Task: find the biaxial strain in the (001) plane at which TaNbP2 (Imm2) has a mean nearest-neighbour distance of 2.542 Å (tolerance 0.001 Å). Method: PBE, in VASP 6.6.1. The admissible settings are -1.6, -0.8, 0, +0.8 and +1.6 %, and no others.

The first run is at 0 % and gives 2.537 Å.

It is known that stretching a crystal usually moves its atoms apart. With the value too low, the search moves to +1.6 %, which gives 2.544 Å.

Estimate (straight line, last two runs): +1.14 %. Available setting closest to it: +0.8 %, with 2.542 Å.

The target is 2.542 Å, and this result is within the tolerance. Total: three runs.